Choosing the pressure for a target mean nearest-neighbour distance in Sb2TeS2 (I4/mmm)

We want to know at what pressure the mean nearest-neighbour distance of Sb2TeS2 (I4/mmm) comes to 2.847 Å, give or take 0.004 Å. To find out, we run PBE in GPAW. Calculations are limited to this set: 0, 1.5, 3, 4.5 and 6 GPa.

Starting at 0 GPa, we obtain 2.868 Å. It helps to remember that pressure usually brings the atoms closer together. Our value is too high, so 3 GPa is the next setting on the right side, and it gives 2.829 Å. A straight line through the last two runs reaches the target at about 1.6 GPa. The nearest setting available is 1.5 GPa, which gives 2.847 Å. This is within the tolerance of the target, so the search stops here.